r2SCAN calculations in VASP 6.6.1 are used to find the pressure at which Cu2O (Pn-3m) has a lattice parameter a of 4.264 Å, to within 0.008 Å. Only the settings 0, 5, 10, 15 and 20 GPa are open for runs.

First run at 20 GPa: 4.091 Å. Current value: too low. It is known that pressure usually shortens the lattice parameters. This points to 15 GPa as the next setting, and it gives 4.125 Å.

Drawing a straight line through the last two results gives about -5.4 GPa. 0 GPa is the nearest setting and yields 4.259 Å. This is within the tolerance, so the search ends.